# Dependence of the lattice parameter c of NiCu (R-3m) on the share of Cu replaced by Au

Calculations with PBEsol, performed in VASP 6.6.1, are used to find the share of Cu replaced by Au at which NiCu (R-3m) has a lattice parameter c of 12.49 Å, allowing a deviation of 0.01 Å. Calculations are available only at the settings 0, 6.25, 12.5 and 25 %.

A first calculation at 0 % gives a value of 12.20 Å. The result of the first run, made at an end of the range, is too low. Only settings on one side are left, and 12.5 % comes next, giving 12.33 Å. A straight line fitted to the previous two runs crosses the target at about 27.9 %. The next calculation uses the closest available setting, 25 %, and yields 12.49 Å. The result falls within the tolerance, which ends the search after three runs.